The target is a minimum direct gap of 2.39 eV, within 0.10 eV, among 13 crystals that contain magnesium. Each candidate is calculated in turn with HSE06@PBE, using GPAW. All structures were first relaxed with PBEsol.

Known values of mean atomic mass for all candidates are listed below.

```
candidate	structure	mean atomic mass (u)
MgZn3S4	P3m1	43.59
KMgAs	P4/nmm	46.11
MgCdSe2	I-42d	73.66
SrMgSe2	R-3m	67.47
Mg3Te2Se	P-3m1	67.85
Mg6WSO12	R-3	27.69
MgCdGe2P4	I-4	50.73
MgZnSeS	Pmm2	50.18
MgZnSi2O6	C2/c	24.18
Mg5HgS6	P3m1	42.87
MgGa2GeN4	I-4	36.55
Mg2CdO3	Immm	34.84
MgHfN2	I-42d	57.70
```

In earlier results for crystals that contain magnesium, crystals whose mean atomic mass is higher mostly had a smaller minimum direct gap. The search follows this rule within the family.

For MgZnSi2O6, the first candidate, the calculation gives 6.05 eV. With the result too high, MgCdSe2 is chosen for its higher mean atomic mass of 73.66 u. It returns 2.44 eV. This is the crystal the search was looking for, found after two runs.